# Solution: picking one of the crystals with the rock-salt structure with a set electronic permittivity

Question: which of the 13 crystals with the rock-salt structure reaches an electronic permittivity of 3.8, within 0.2? It is answered by calculating one candidate at a time with PBE in VASP 6.6.1. From earlier calculations, the candidates have the minimum direct gaps shown in the table.

| candidate | minimum direct gap (eV) |
|---|---|
| AgI | 2.281 |
| CaS | 3.180 |
| NaBr | 4.065 |
| YbO | 3.617 |
| RbF | 5.544 |
| NaCl | 5.001 |
| CaTe | 2.625 |
| NaI | 3.571 |
| TlI | 2.218 |
| CaSe | 2.992 |
| BaTe | 1.981 |
| SrO | 3.394 |
| LiF | 8.884 |

Among crystals with the rock-salt structure, a larger minimum direct gap has mostly gone with a lower electronic permittivity in earlier results, so the search uses this as a guide. The search begins with RbF, which gives 2.1. Since the value is too low, the search moves to a smaller minimum direct gap. The choice is YbO (3.617 eV), which gives 3.9. This is the crystal that was looked for, so the search ends here.